The target is a minimum direct gap of 1.98 eV, with a tolerance of 0.08 eV, among 12 crystals that contain iodine. Each candidate is calculated in turn with PBEsol in GPAW 26.7.0. The table below lists the formation energy of each candidate, taken from earlier calculations.

```
candidate	structure	formation energy (eV/atom)
Cs3I2Br	Cmmm	-1.7754
Cs2HgI4	P2_1	-1.2474
Ag2AuI3	Cmcm	-0.2238
ScPbSe2I	I-4m2	-0.9330
AgI	wurtzite	-0.3468
NaInPI	R3m	-0.5834
CsI3	Pnma	-1.0831
AgAuI2	R3m	-0.1896
CuI	zinc blende	-0.2792
Rb2SI3Cl3	R3m	-0.9432
Ag6ICl5	Cmmm	-0.3879
Na2LuAgI6	Fm-3m	-1.0928
```

Within crystals that contain iodine, earlier results point to a smaller minimum direct gap for those with a higher formation energy, in most cases. This serves as a guide in the search.

The search begins with AgI, which gives 1.23 eV.

Too low. The search turns to ScPbSe2I, whose formation energy of -0.9330 eV/atom is lower, and finds 1.05 eV.

This does not fit the rule of thumb: the result for ScPbSe2I is further from the target, showing that formation energy alone does not settle it. The search continues. Since the value is below the target, a candidate with a lower formation energy is chosen: Cs2HgI4, at -1.2474 eV/atom. Its result is 2.02 eV.

The search ends here, since this crystal meets the target of 1.98 eV.